For MoTe2 (P6_3/mmc), the biaxial strain in the (0001) plane is varied until the minimum direct gap is 0.92 eV within 0.01 eV. Each run is an LDA calculation in GPAW. Structures were relaxed beforehand with rev-vdW-DF2. Runs are possible only at -0.75, 0, +0.75 and +1.5 %.

At 0 % the result is 0.99 eV.

Too high. With one point the direction is unknown, so the next run is at +0.75 %, giving 0.94 eV.

Not far enough yet. The next run, further along at +1.5 %, gives 0.89 eV.

Search ends without a match. 0.92 eV lies between the results of the neighbours +0.75 % and +1.5 %, yet both miss the tolerance. +0.75 % comes closest at 0.94 eV, and linear interpolation puts the target near +1.05 %.

All runs above, in order of execution:

| strain (%) | minimum direct gap (eV) |
|---|---|
| 0 | 0.99 |
| 0.75 | 0.94 |
| 1.5 | 0.89 |